At what strain along [100] under uniaxial stress does HfTeSe (P2/m) attain a uniaxial stress of 0.5 GPa, to within 0.1 GPa? Calculations with PBE+D3(BJ) in VASP 6.6.1 are used to answer this. Calculations are available only at the following settings: -2.4, -1.2, +1.2 and +2.4 %.

At -2.4 %, the initial calculation yields -1.2 GPa.

So far the value is too low. It is known that more stretching needs more tensile stress. The search therefore moves to +1.2 %, and the result is 0.5 GPa.

This value satisfies the tolerance, and the search therefore ends.